The question here is which of 14 crystals that contain zirconium has a longitudinal speed of sound of 6.658 km/s, within 0.100 km/s. The longitudinal speed of sound is calculated for one candidate at a time with MACE-MPA-0+D3(BJ) in MACE.

Listed below is the mean atomic mass of each candidate, which is already known.

| candidate | structure | mean atomic mass (u) |
|---|---|---|
| Ba2ZrHf3Sn2O12 | Cm | 67 |
| ZrPdSn | half-Heusler | 105 |
| Ba2ZrPbO6 | P4/mmm | 67 |
| ZrHf5N6O3 | Cm | 74 |
| ZrPtSn | half-Heusler | 135 |
| Ba2SrZrTi2O9 | P-3m1 | 46 |
| Zr3Si3N8 | Pm | 34 |
| BaZr2PbO6 | Pmm2 | 62 |
| SrZrO3 | P4/mbm | 45 |
| BaSrZr2O6 | Cmcm | 50 |
| Zr3Hf3Si2O16 | F222 | 47 |
| Ba2ZrPbO6 | Fm-3m | 67 |
| CaZrO3 | cubic perovskite | 36 |
| Ba3Zr2SnO9 | P4/mmm | 57 |

As earlier results for crystals that contain zirconium show, those with a higher mean atomic mass tend to have a lower longitudinal speed of sound, which serves as a guide in choosing candidates.

First, Zr3Hf3Si2O16 is calculated, giving a longitudinal speed of sound of 7.037 km/s.

To bring the value down, the next candidate is Ba3Zr2SnO9, whose mean atomic mass is higher at 57 u. The result is 6.448 km/s.

Drawing a straight line through the last two results places the target near a mean atomic mass of 53 u. The closest remaining candidate is BaSrZr2O6, with 50 u, which yields 6.698 km/s.

With this result inside the tolerance, the search among crystals ends after three runs.